Which of 12 crystals that contain arsenic has a minimum optical phonon frequency of 24.36 cm⁻¹, within 3.00 cm⁻¹? We calculated the minimum optical phonon frequency with PET-MAD-S 1.6 in UPET, one candidate at a time.

The table below lists the volume per atom of each candidate from earlier calculations.

```
candidate	structure	volume per atom (Å³)
InSbAsP	Pmm2	24.131
Al5As2P3	C2	21.445
Nb2Mo2As3C	P3m1	15.176
BaSn2AsP	P4mm	34.996
Ga2InB3As2P4	P1	17.243
AlGaSbAs	Pmm2	25.919
GaIn3Sb2As2	Pmm2	30.062
In8Sb3As2P3	P3m1	29.657
AlGa2In2As5	R3m	25.054
SiSnAs2	I-42d	24.441
Ga5Sb4As	R3m	27.691
Mg2AsBr	R3m	28.720
```

The choice of candidates followed a trend from earlier results for crystals that contain arsenic. In these, the minimum optical phonon frequency mostly falls as the volume per atom rises.

1. For AlGaSbAs, the first candidate, the minimum optical phonon frequency is 74.60 cm⁻¹.
2. The result exceeds the target. BaSn2AsP, with its larger volume per atom of 34.996 Å³, gives 22.74 cm⁻¹.

The result lies within the tolerance. This crystal is the one sought for a target of 24.36 cm⁻¹, found after two runs.